### GaIn3Cu4O8 (P-3m1): adjusting biaxial strain in the (0001) plane to reach a chosen density

This section searches for the biaxial strain in the (0001) plane that brings the density of GaIn3Cu4O8 (P-3m1) to 6.40 g/cm³, within 0.01 g/cm³. All runs use PBEsol in VASP 6.6.1. We can only run the calculations at -0.75, 0, +0.75 and +1.5 %.

We begin with a run at +0.75 %, which gives 6.29 g/cm³. The current value is too low, and stretching a crystal usually lowers its density. The next setting is therefore 0 %. It returns 6.36 g/cm³. A linear estimate from the last two points puts the target at about -0.43 %. The closest setting available is -0.75 %, and it yields 6.42 g/cm³. Settings -0.75 % and 0 % sit next to each other, and their results enclose 6.40 g/cm³. Neither one is close enough, so the search ends without a match. The nearest result comes from -0.75 % (6.42 g/cm³). Interpolating linearly between them gives about -0.50 %.